# Finding the biaxial strain in the (0001) plane that gives Cd2TeS (P3m1) a target mean nearest-neighbour distance

For Cd2TeS (P3m1), we search for the biaxial strain in the (0001) plane that gives a mean nearest-neighbour distance of 2.604 Å within 0.001 Å, using PBEsol in the unnamed plane-wave code. The data set contains runs at 0, +1, +2 and +3 % only.

At +3 %, the first calculation yields 2.621 Å. The value so far is too high. Since stretching a crystal usually moves its atoms apart, the search moves to +2 %, which gives 2.613 Å. The last two runs, joined by a straight line, point to about +0.9 %. The closest available setting, +1 %, gives 2.604 Å. The target, 2.604 Å, is reached within the tolerance, and the search stops.